To find the biaxial strain in the (0001) plane that brings the band gap of WMoTe4 (P-6m2) to 0.63 eV (within 0.02 eV), a series of optB88-vdW calculations was run in SIESTA 5.4.2. Runs are available only at 0, +1, +2 and +3 %.

Run 1 was made at +3 % and gave 0.37 eV. Run one was made at the end of the range and returned too low a value. That leaves settings on one side only. +2 % comes next and gives 0.50 eV.

Drawing a straight line through the last two results puts the target near +1.0 %. At +1 %, the nearest setting available, the result is 0.63 eV. The result meets the target (0.63 eV) within tolerance. Search complete.